**Search over the pressure for a target lattice parameter a of AlBN2 (P3m1)**

The aim was to find the pressure at which the lattice parameter a of AlBN2 (P3m1) reached 2.7866 Å within 0.0030 Å. This was determined from MACE-MPA-0 calculations in MACE. The grid of settings comprised 0, 5, 10 and 20 GPa only.

The search began at 10 GPa, where the value was 2.8165 Å.

The value obtained so far was too high. Since pressure usually shortens the lattice parameters, the next run used 20 GPa, which gave 2.7861 Å. This was within the tolerance, and the search ended.